The aim here is to find which of 12 crystals that contain gallium has a band gap of 1.674 eV within 0.200 eV, calculating the band gap with r2SCAN+D4 in the unnamed code for one candidate at a time. The following table gathers the formation energy of the candidates, taken from earlier calculations.

| candidate | formation energy (eV/atom) |
|---|---|
| LuGaO3 (R-3) | -2.9415 |
| Al5Ga3Sb4As4 (Cm) | -0.1744 |
| Li2Ga2Se3S (P3m1) | -0.6435 |
| LiGaSe2 (I-42d) | -1.0499 |
| Be2GaCuS4 (I-42m) | -1.0147 |
| Al2Ga2SiO8 (C2/m) | -2.7469 |
| Ga5SbAsP3 (R3m) | -0.3911 |
| Ga6AsPN4 (P3m1) | -0.3505 |
| Zn2GaIn3O8 (R-3m) | -1.8395 |
| GaInSe2 (P6_3mc) | -0.6448 |
| GaBPN (P-6m2) | -0.1537 |
| AlGa4InAs6 (R3) | -0.4423 |

For crystals that contain gallium, previous results indicate that the band gap is mostly smaller when the formation energy is higher, and the search made use of this.

For LiGaSe2, the first candidate, the calculated band gap is 2.755 eV.

To bring the value down, the search moves to a higher formation energy and takes Ga5SbAsP3 (-0.3911 eV/atom), which gives 0.192 eV.

A straight line through the last two results puts the target at a formation energy of about -0.7720 eV/atom. Of the candidates left, GaInSe2 comes nearest, at -0.6448 eV/atom, and it gives 0.956 eV.

A linear estimate based on the last two results suggests a formation energy of about -0.8832 eV/atom. The nearest remaining candidate is Be2GaCuS4, at -1.0147 eV/atom, with a result of 2.486 eV.

Taken together, the results so far and the rule guiding the search place the sought crystal at a formation energy between -1.0147 eV/atom and -0.6448 eV/atom. None of the untried candidates falls in that interval, so the search ends here without a match. The nearest result was that of GaInSe2, at 0.956 eV.